## Choosing the pressure at which SrZn2P2 (P-3m1) attains a required minimum direct gap

At which pressure does the minimum direct gap of SrZn2P2 (P-3m1) reach 1.89 eV, to within 0.02 eV? Calculations with HSE06@PBE in GPAW 26.7.0 are used to find out. All structures had first been relaxed with PBEsol, and the calculations were then done on them. The choice of settings is limited to 0, 3, 6 and 12 GPa, and no further values can be calculated.

At 0 GPa, the starting point, the result is 1.78 eV. With the first run already at an end of the range and its value too low, there was just one direction left to go. Moving that way to 6 GPa gave 1.99 eV. A linear estimate from the last two runs puts the target at roughly 3.1 GPa. We therefore run at 3 GPa, the closest available setting, and obtain 1.89 eV. The result falls within the tolerance, so no further runs are needed. In all, three runs were made.